Exercise: at which pressure does the change in volume per atom of ZrTi2Pb3O9 (Cmmm) reach -2.20 %, within 0.10 %? We answer this with calculations using r2SCAN+rVV10 in the unnamed code. A calculation is possible at 2, 4, 6 and 8 GPa, but at no other setting.

At 2 GPa, the first calculation gives -1.11 %. The first run used a setting at one end of the range, and its value is too high. Only settings on one side remain. The next run uses 4 GPa. It gives -2.14 %. The target of -2.20 % is reached within the tolerance. The search ends after two runs.